### Setting pressure so that CdCu2SnO4 (P-3m1) has the wanted change in volume per atom

Which pressure gives CdCu2SnO4 (P-3m1) a change in volume per atom of -14.260 %, within 0.500 %? Each run is a PBEsol calculation in the unnamed code. Runs are limited to 5, 10, 15 and 20 GPa.

Initial setting 5 GPa gives -4.602 %. The first run used a setting at one end of the available range, and its value came out too high. Only settings on one side remain, so the next run uses 10 GPa. It gives -8.336 %. A straight line through the last two runs reaches the target at about 17.9 GPa. Nearest available setting: 20 GPa, giving -14.303 %. That is near enough to -14.260 %, so the search ends after three runs.